### Share of Pd replaced by Pt required for a target maximum lasting d-shell moment in CrPd4 (I4/m)

The aim is to find the share of Pd replaced by Pt at which CrPd4 (I4/m) has a maximum lasting d-shell moment of 3.455 μB, to within 0.040 μB. Calculations were performed with PBEsol+DMFT using w2dynamics. The geometries used here were obtained from an earlier relaxation with r2SCAN. The calculations assume a paramagnet at 600 K. Results exist for the settings 0, 25, 62.5, 75 and 100 % only. Intermediate settings were not computed.

A first calculation at 62.5 % gives 3.751 μB. The result lies above the target. To establish the direction, a second calculation is performed at 25 %, which yields 3.980 μB.

The last step went the wrong way. A run on the other side, at 75 %, gives 3.602 μB. A linear estimate from the last two results places the target near 94 %. The closest setting, 100 %, gives 3.429 μB. As the result falls within the tolerance, the search is complete.